Goal: a density of states near the Fermi level of 0.238 states/eV per atom (tolerance 0.030 states/eV per atom) among 11 crystals of two elements. Method: TPSS in Quantum ESPRESSO, one candidate per run. The geometries come from a prior relaxation with r2SCAN. The table below lists the mean atomic mass of each candidate, which was already known.

```
candidate   structure  mean atomic mass (u)
W3Mo5            Cmm2                128.91
ScH2         fluorite                 15.66
TaCo3      Cu3Au type                 89.44
ZrB2           P6/mmm                 37.61
TaAg3      Cu3Au type                126.14
NaS         CsCl type                 27.52
VB2            P6/mmm                 24.19
NbMo             Cmmm                 94.43
BP            WC type                 20.89
TaMo7            C2/m                106.57
SiC         rock salt                 20.05
```

For crystals of two elements, earlier results show that a higher mean atomic mass mostly goes with a higher density of states near the Fermi level, and I choose the next candidate on that basis.

I began with NaS, whose density of states near the Fermi level I calculated as 0.881 states/eV per atom. To bring the value down, I picked ScH2, with a lower mean atomic mass (15.66 u), and got 0.230 states/eV per atom. That matches the target of 0.238 states/eV per atom within the tolerance, so this is the crystal I was after.